In this part I wanted to find out at which biaxial strain in the (0001) plane the density of BN (P6_3/mmc) reaches 2.292 g/cm³, within 0.006 g/cm³. To answer this I ran calculations with r2SCAN+rVV10 in VASP 6.6.1. Only -0.75, 0, +0.75 and +1.5 % could be used as settings in my runs.

I started at 0 % and got 2.329 g/cm³. Because stretching a crystal usually lowers its density, and my value was too high, I tried +0.75 % next and obtained 2.291 g/cm³. The result is within the tolerance, which ended the search after two runs. Between the runs, the value should pass exactly 2.292 g/cm³ at about +0.730 %, according to an interpolation.